**Search for a target surface energy among films with (111) faces**

The search covers 11 films with (111) faces, with the goal of a surface energy of 0.787 J/m² to within 0.050 J/m². Candidates are calculated one by one with PET-OMat-S as implemented in UPET. Earlier calculations give the mean nearest-neighbour distance of each candidate, as listed in the following table.

```
candidate   crystal structure    film  mean nearest-neighbour distance (Å)
La3In(111)         Cu3Au type  14.7 Å                                3.485
Nb3Sn(111)         Cu3Au type   9.6 Å                                2.881
MgAg3(111)         Cu3Au type   9.4 Å                                2.906
MnNi3(111)         Cu3Au type   8.2 Å                                2.487
MnPt3(111)         Cu3Au type   4.5 Å                                2.704
Ni3Si(111)         Cu3Au type   8.0 Å                                2.444
Ni3Pt(111)         Cu3Au type   4.2 Å                                2.490
Au(111)                   bcc  13.1 Å                                2.783
LiPd3(111)         Cu3Au type   4.5 Å                                2.706
TiGa3(111)         Cu3Au type   6.8 Å                                2.754
Ag2Ru(111)       antifluorite   3.6 Å                                2.623
```

For films with (111) faces, earlier results show a general trend: where the mean nearest-neighbour distance is larger, the surface energy is mostly lower. This trend guides the choice. The calculation for Nb3Sn(111), the first candidate, gives 1.555 J/m². The result lies above the target, so the search turns to La3In(111), whose mean nearest-neighbour distance of 3.485 Å is larger. Its calculated value is 0.604 J/m². The value falls short of the target. The next choice is MgAg3(111), which has a smaller mean nearest-neighbour distance of 2.906 Å, and the calculation gives 0.768 J/m². This crystal meets the target of 0.787 J/m² within the tolerance, and the search ends after three runs.